**A target mean nearest-neighbour distance among crystals of space group Pnma**

This search goes through 12 crystals of space group Pnma one at a time, calculating the mean nearest-neighbour distance with SevenNet-l3i5 in SevenNet, until one reaches 2.05 Å within 0.02 Å.

The candidates with their known mean atomic mass:

```
candidate	mean atomic mass (u)
HfPbS3	96
DyCoSi	83
CaZrO3	36
CaTiO3	27
HfMoSi	101
FeP	43
Pt2Si	139
TiSi	38
ZrS2	52
MnAs	65
RhGe	88
Co3B	47
```

The choice is guided by earlier results for crystals of space group Pnma: in these, a higher mean atomic mass usually comes with a larger mean nearest-neighbour distance.

1. First up is DyCoSi: its mean nearest-neighbour distance comes out at 2.52 Å.
2. The result is above the target, so we moved to CaTiO3, whose mean atomic mass is lower at 27 u. It gives 2.05 Å.

This is the crystal sought, so the search ends here.